At what pressure does Ti3Mo2C2N3 (R3m) reach a density of 6.861 g/cm³, within 0.020 g/cm³? I addressed this with a series of PBEsol calculations in VASP. Calculations can be carried out only at the following settings: 0, 4, 8, 12 and 16 GPa.

My first run used 12 GPa and gave a value of 7.109 g/cm³. It is known that pressure raises the density. As my value so far was too high, I moved to 4 GPa, where the calculation gave 6.946 g/cm³.

A linear estimate from the last two runs places the target near -0.2 GPa. I therefore ran at 0 GPa, the closest setting available, and obtained 6.859 g/cm³. The result agrees with the target within the tolerance, and the search was complete after three runs.